### Search over biaxial strain in the (001) plane for a target mean nearest-neighbour distance of Ga2AsP (P-4m2)

To find out which biaxial strain in the (001) plane brought the mean nearest-neighbour distance of Ga2AsP (P-4m2) to 2.4283 Å (within 0.0010 Å), I did a series of calculations in GPAW 26.7.0 with PBE+D3. I was limited to runs at 0, +0.75, +1.5 and +2.25 %, so no intermediate settings were tried.

Starting at +1.5 %, I got 2.4325 Å.

The result so far was too high, and stretching a crystal usually moves its atoms apart. That pointed to 0 % as the next setting, which gave 2.4190 Å.

From a linear estimate based on the last two runs, the target lay at about +1.03 %. I used +0.75 %, the nearest setting available, and got 2.4257 Å.

The search ended without a match. 2.4283 Å lay between the results for the neighbouring settings +0.75 % and +1.5 %, yet both missed it by more than the tolerance. I reported +0.75 %, which gave 2.4257 Å, as the closest. Linear interpolation between the two put the target at roughly +1.04 %.